**Crystals that contain niobium and their mean nearest-neighbour distances: finding the one we needed**

Here the task was to find, among 13 crystals that contain niobium, a crystal with a mean nearest-neighbour distance of 2.076 Å (tolerance 0.030 Å). We worked through them one by one with LDA calculations in Quantum ESPRESSO.

The table below gave the mean atomic mass of each candidate, known before the search started.

```
candidate          structure  mean atomic mass (u)
TiNb2WC4                P3m1                    58
NbPbO3      cubic perovskite                    70
ZrTaNb2W2               Pmma                   138
BaSrNb2O6             P4/mmm                    51
NbAl2Ir               P4/mmm                    85
NbIrRu2O8               Cmm2                    51
NbRuO4                  Cmmm                    43
NbSi                    Cmmm                    60
LiNbCrO4                Imma                    31
Sr2ScNbO6               Amm2                    41
NbReB4                 P-6m2                    54
NbMo5                   Cmmm                    95
ScNbCo2Sb2               R3m                    83
```

Among crystals that contain niobium, earlier results showed a higher mean atomic mass mostly going with a larger mean nearest-neighbour distance, and that guided which candidate we picked.

Our first calculation was for LiNbCrO4 and gave a mean nearest-neighbour distance of 1.939 Å. With the result below the target, we chose NbRuO4, which had a higher mean atomic mass at 43 u, and got 1.980 Å. Going by a straight line through the two latest results, we wanted a mean atomic mass near 71 u. That pointed to NbPbO3, with 70 u, which gave 2.170 Å. The linear estimate from the last two results gave a mean atomic mass of about 57 u for the target. Nearest among the rest was TiNb2WC4, at 58 u, with a result of 2.067 Å. So this crystal was the one, and the search ended.